### The density of states near the Fermi level of crystals of space group C2/m and the search for a prescribed value

Among 13 crystals of space group C2/m, a crystal is sought whose density of states near the Fermi level is 0.283 states/eV per atom, to within 0.020 states/eV per atom. For this purpose the density of states near the Fermi level is calculated candidate by candidate with LDA using GPAW. The structures used here had previously been relaxed with rev-vdW-DF2. For all candidates the mean atomic mass is known in advance. The values are given in the following table.

```
candidate    mean atomic mass (u)
Ge2Pb2Se3S3                    89
MnPTe3                         94
B2SbN                          39
MoSn2Te6                      122
CoAuSb4                       124
CoPS3                          37
SiSeI2                         90
CoAuSn4                       122
CoAuAs4                        93
CrPTe3                         93
SiSeBr2                        67
MoSn2Se6                       90
MnBiTe3                       129
```

Among crystals of space group C2/m, earlier results indicate that the density of states near the Fermi level is mostly higher where the mean atomic mass is higher. The candidates are selected with this in mind.

For the first candidate, CoAuSb4, the calculation gives 0.588 states/eV per atom. The value is too high. The next candidate is therefore SiSeBr2, whose mean atomic mass is lower, at 67 u, and for which 0.250 states/eV per atom is obtained. The value is too low. The next candidate is therefore Ge2Pb2Se3S3, whose mean atomic mass is higher, at 89 u, and for which 0.421 states/eV per atom is obtained. After three runs, the search was ended without a match. On the basis of the results obtained and the rule that guided the search, the wanted crystal would be expected to have a mean atomic mass between 67 u and 89 u, but none of the untried candidates falls in that interval. The closest result was obtained for SiSeBr2, with 0.250 states/eV per atom.